Screening crystals of three elements for a wanted minimum direct gap

The task is to find, among 10 crystals of three elements, a crystal with a minimum direct gap of 2.8 eV, to within 0.2 eV, calculating one candidate at a time with SCAN in VASP 6.6.1. The geometries used here come from an earlier relaxation with PBEsol.

Each candidate's mean atomic mass is already available, as listed here:

```
candidate         mean atomic mass (u)
ZrGeO4 (P-4m2)                   37.98
ZnCd3Se4 (P3m1)                  89.81
YAlO3 (R-3c)                     32.78
LuVO4 (I4_1/a)                   48.32
LiIO3 (P6_3)                     36.37
HfTi3O8 (Pm)                     37.51
NaRhO2 (R-3m)                    39.47
Rb3NbO8 (I-42m)                  39.78
Na4LiF5 (R-3m)                   19.39
Mg2Zn3O5 (I-4m2)                 32.47
```

Among earlier results for crystals of three elements, those with a higher mean atomic mass mostly have a smaller minimum direct gap, so that is what guides the choice here.

1. Beginning with HfTi3O8, we get a minimum direct gap of 3.7 eV.
2. The value lies above the target. A crystal with a higher mean atomic mass should help, so LuVO4 (48.32 u) is next, giving 2.8 eV.

With that result, close to 2.8 eV, this crystal is the one the search was looking for.